We determine the biaxial strain in the (001) plane for which the density of Na2TaNbO6 (P4/m) equals 5.70 g/cm³ within 0.01 g/cm³, and we do so by running PET-OMAD-S calculations in UPET. For this question, the available settings are 0, +1, +2 and +3 %, and we cannot compute any values in between.

At +2 %, our first run yields 5.61 g/cm³.

So far the result is too low. We know that stretching a crystal usually lowers its density. This points to 0 %, which yields 5.80 g/cm³.

A linear estimate from the last two points puts the target at about +1.1 %. The closest setting available is +1 %, and it yields 5.70 g/cm³.

Since the value is within the tolerance, the search ends.

Here are all the runs described above, listed from first to last:

```
strain (%)  density (g/cm³)
2                      5.61
0                      5.80
1                      5.70
```